I look for a mean nearest-neighbour distance of 1.8960 Å, within 0.0300 Å, among 11 crystals that contain molybdenum. The calculations are done with r2SCAN-L in VASP, one crystal at a time.

What I have to start with is the mean atomic mass of each candidate, listed below.

```
candidate            mean atomic mass (u)
AlCu2Mo3 (P4/mmm)                    73.7
Ta2NbMo3 (P4/mmm)                   123.8
Al5Mo (R32)                          38.5
AlWMo2 (P4_2/mmc)                   100.7
HfMo2 (cubic Laves)                 123.5
ZrMoN2 (P312)                        53.8
VMoSi2C4 (P3m1)                      31.4
VMo (Cmmm)                           73.4
Mg2CrMoN4 (P-3m1)                    31.6
MoC (P6_3/mmc)                       54.0
Ba2WMoO6 (Fm-3m)                     65.0
```

Within crystals that contain molybdenum, earlier results point to a trend: the mean atomic mass and the mean nearest-neighbour distance mostly increase together. I choose the next candidate with this in mind.

I start with Al5Mo, whose mean nearest-neighbour distance comes out at 2.7061 Å. That is too high, so I turn to a crystal with a lower mean atomic mass: VMoSi2C4, at 31.4 u. It gives 1.9073 Å. This is close enough to the target of 1.8960 Å, so I stop here with this crystal after two runs.